# Which of the crystals of space group R3m has the required basal-plane lattice thermal conductivity at 300 K

Which of 12 crystals of space group R3m has a basal-plane lattice thermal conductivity at 300 K of 164.81 W/(m K), within 6.00 W/(m K)? We calculated the basal-plane lattice thermal conductivity at 300 K for one candidate at a time with PET-MAD-S 1.6 in UPET. The table lists the known mean atomic mass of every candidate.

| candidate | mean atomic mass (u) |
|---|---|
| Al2GaIn2As5 | 72.8 |
| Zn5Cd2S7 | 55.4 |
| Al2GaInP4 | 45.3 |
| Zn5Cd2Te7 | 103.2 |
| GaAl3N4 | 25.8 |
| In5As3P2 | 86.1 |
| CuGeAsTe | 84.7 |
| Al2GaIn2P5 | 50.8 |
| B2SbAs | 54.6 |
| Al5SbAsP3 | 42.5 |
| Ge2SnN4 | 45.7 |
| GaAlN2 | 31.2 |

For crystals of space group R3m, earlier results show that a higher mean atomic mass mostly goes with a lower basal-plane lattice thermal conductivity at 300 K. The choice of candidate follows this.

1. The search starts with Al5SbAsP3, giving 38.07 W/(m K).
2. Since the value falls short, we chose GaAl3N4, with a lower mean atomic mass of 25.8 u, and obtained 164.11 W/(m K).

This crystal matches the target of 164.81 W/(m K), and the search stops.